Question: which of 15 crystals that contain tellurium has a volume per atom of 32.0 Å³, within 0.4 Å³? Volume per atom was calculated one candidate at a time with PBEsol+D4 in VASP 6.6.1.

Candidates with their known mean atomic mass:

| candidate | structure | mean atomic mass (u) |
|---|---|---|
| MoTe2 | P6_3/mmc | 117.05 |
| TiTe2 | CdI2 type | 101.02 |
| SiTe | P6/mmm | 77.84 |
| BiTe | rock salt | 168.29 |
| HgTe | I4/mmm | 164.09 |
| HgTe | zinc blende | 164.09 |
| PbTe | CsCl type | 167.40 |
| InTe | rock salt | 121.21 |
| BiTe | R-3m | 168.29 |
| SnTe | CsCl type | 123.16 |
| HgTe | rock salt | 164.09 |
| BeTe | zinc blende | 68.31 |
| NbTe | WC type | 110.25 |
| Mg3Te | I4/mmm | 50.13 |
| PbTe | rock salt | 167.40 |

Among crystals that contain tellurium, a higher mean atomic mass has mostly gone with a larger volume per atom in earlier results, so the search uses that.

PbTe (CsCl type) first: 29.1 Å³.

Since the value is too low, a higher mean atomic mass is needed. BiTe (rock salt), with 168.29 u, gives 32.0 Å³.

That is close enough to 32.0 Å³ to be within the tolerance, so this crystal is the one sought.